Among 9 crystals that contain antimony, is there one whose band gap comes to 1.3 eV, within 0.1 eV? The band gap of each candidate is worked out in turn, using HSE06 in VASP 6.6.1. Each structure had first been relaxed with PBE, a separate method from that used for the calculations themselves.

For every candidate, the mean atomic mass is known in advance:

| candidate | mean atomic mass (u) |
|---|---|
| GaIn3Sb2As2 (P-4m2) | 100.94 |
| Al3SbAsP (Imm2) | 51.43 |
| Zr4Co4BiSb3 (P-43m) | 97.91 |
| YPtSb (half-Heusler) | 135.25 |
| InBSbP (Pmm2) | 69.59 |
| Al3InSb4 (P-43m) | 85.35 |
| CoSb3 (Im-3) | 106.05 |
| Sr2AlSbO6 (Fm-3m) | 42.00 |
| Mg3SbAs (C2/m) | 53.92 |

The choice is guided by what earlier results show for crystals that contain antimony: those with a higher mean atomic mass mostly have a smaller band gap. For Al3SbAsP, the first crystal calculated, the band gap is 1.8 eV. Since the value is above the target, a crystal with a higher mean atomic mass comes next. InBSbP, whose mean atomic mass is 69.59 u, yields 0.0 eV. Joining the last two results with a straight line gives a mean atomic mass of about 56.47 u for the target, and among the remaining crystals Mg3SbAs (53.92 u) lies nearest. Its result is 1.0 eV. So the search stops short. Taken together with the rule that has guided it, the results so far place the wanted mean atomic mass between 51.43 u and 53.92 u, and not one of the candidates left to try lies there. Of everything calculated, Mg3SbAs came nearest, with 1.0 eV.